### Searching gallium vacancies for a target defect formation energy

Which of 15 gallium vacancies has a defect formation energy of 7.967 eV, within 0.300 eV? The defect formation energy is calculated with SevenNet-0+D3(BJ) in SevenNet for one candidate at a time.

The outward shift of the neighbours of each candidate is known from earlier calculations and is listed below.

```
candidate    crystal structure                                                                                      defect  mean outward shift of neighbours (Å)
Ga3In2P3S3                Pmm2                                                  Ga vacancy (next to 4 P), cell of 32 atoms                                  −0.3
GaSb               zinc blende                                                                Ga vacancy, cell of 31 atoms                                  −0.3
Al5Ga3Sb4P4                R3m                                                  Ga vacancy (site 2 of 3), cell of 47 atoms                                  −0.4
GaIn3Se4                  P3m1                                                                Ga vacancy, cell of 31 atoms                                  −0.5
Al2GaInN4                P-42m                                                                Ga vacancy, cell of 31 atoms                                   0.2
Ga3SbAs2                  P3m1                                                  Ga vacancy (site 2 of 6), cell of 35 atoms                                  −0.4
GaInAsP                    R3m                                                                Ga vacancy, cell of 27 atoms                                  −0.3
GaInN2                  Pmc2_1                                                                Ga vacancy, cell of 31 atoms                                   0.1
Ga2In2SeS3                P3m1        Ga vacancy (site 1 of 2), +1.5% biaxial strain in the (0001) plane, cell of 31 atoms                                   0.2
AlGaPN                    P3m1  Ga vacancy (next to 1 N and 3 P), −1% biaxial strain in the (0001) plane, cell of 31 atoms                                  −0.2
AlGa2N3                   P3m1                                                  Ga vacancy (site 1 of 4), cell of 47 atoms                                   0.3
Ga2NiS4                      –                                                         Ga vacancy, sheet, cell of 27 atoms                                  −0.3
Ga5Sb2As3                  R3m                                                  Ga vacancy (site 5 of 5), cell of 29 atoms                                  −0.3
GaInSeS                  P-3m1                                                                Ga vacancy, cell of 31 atoms                                  −0.5
Mg3AlGaO6                  R3m                                                                Ga vacancy, cell of 43 atoms                                   0.3
```

Since earlier results for gallium vacancies show a larger outward shift of the neighbours mostly going with a higher defect formation energy, the candidates are chosen accordingly. The first candidate is the Ga vacancy in Ga3SbAs2, and its defect formation energy comes out as 0.901 eV. Too low a result calls for a larger outward shift of the neighbours, and the Ga vacancy in Mg3AlGaO6, with 0.3 Å, gives 8.099 eV. The crystal thus meets the target within the tolerance, and the search ended.